## Search over the biaxial strain in the (0001) plane for a target mean nearest-neighbour distance in Al2GaN3 (P3m1)

For Al2GaN3 (P3m1), the biaxial strain in the (0001) plane required for a mean nearest-neighbour distance of 1.868 Å within 0.001 Å is located by successive PET-MAD-S 1.6+D3(BJ) runs in UPET. Calculations are available only at the following settings: -3, -2, -1 and 0 %.

Starting at 0 %, the calculation returns 1.898 Å.

The current value is too high. Since stretching a crystal usually moves its atoms apart, the next run uses -1 % and gives 1.889 Å.

The linear estimate is -3.3 %. The nearest setting, -3 %, is calculated next and gives 1.868 Å.

As this is within tolerance of the target value, no further runs are needed.

For reference, the full set of runs is tabulated below in order of execution.

```
strain (%)  mean nearest-neighbour distance (Å)
0                                         1.898
-1                                        1.889
-3                                        1.868
```